# Screening single layers for a given in-plane Young's modulus

We now ask which of 14 single layers has an in-plane Young's modulus of 71.67 N/m, within 3.00 N/m. The in-plane Young's modulus is calculated with PBEsol in GPAW 26.7.0, one candidate at a time. The table below summarizes the mean nearest-neighbour distance of each candidate, taken from earlier calculations.

```
candidate  mean nearest-neighbour distance (Å)
Ga6TeSe5                                 2.472
CdBi2Se4                                 2.823
TiS3                                     2.251
ReTeSe                                   2.559
Ga4TeSeS2                                2.436
In2SeS                                   2.575
BiBrO                                    2.600
InBiPBr                                  2.805
BiSbSe3                                  2.844
Cd2SeS                                   2.663
GeSnC2                                   1.913
HfTe2                                    2.861
BaBi2Te4                                 3.167
NbTeSe                                   2.647
```

The choice is guided by what earlier results show for single layers. Within this group, a larger mean nearest-neighbour distance mostly comes with a lower in-plane Young's modulus.

1. We begin with BiBrO, which gives 87.26 N/m.
2. That lies above the target, so we look for a larger mean nearest-neighbour distance. The choice is InBiPBr, whose mean nearest-neighbour distance is 2.805 Å, and the result is 42.85 N/m.
3. From a linear estimate based on the last two runs, the target should lie at a mean nearest-neighbour distance near 2.672 Å. The closest candidate left is Cd2SeS, with 2.663 Å. Its result is 64.64 N/m.
4. The last two results give a linear estimate. The target should lie at a mean nearest-neighbour distance of about 2.617 Å. Among those left, NbTeSe is closest at 2.647 Å. It yields 71.34 N/m.

Since this falls within the tolerance, this crystal is the answer, found after four runs.